The band gap of Sr2ZrPbO6 (Fm-3m) depends on the pressure. Runs with PBEsol in VASP are used to find where it comes to 2.858 eV, within 0.020 eV. Runs can only be done at 0, 2.5, 5 and 7.5 GPa. Nothing in between is available.

The search begins at 0 GPa, with a result of 2.676 eV. Run 1 was at an end of the available range. The value was too low. The search continues on the one remaining side. Setting 5 GPa gives 3.023 eV. A straight line through the last two runs reaches the target at about 2.6 GPa. The nearest available setting is 2.5 GPa, which gives 2.854 eV. The target of 2.858 eV is met within the tolerance, and the search finishes after three runs.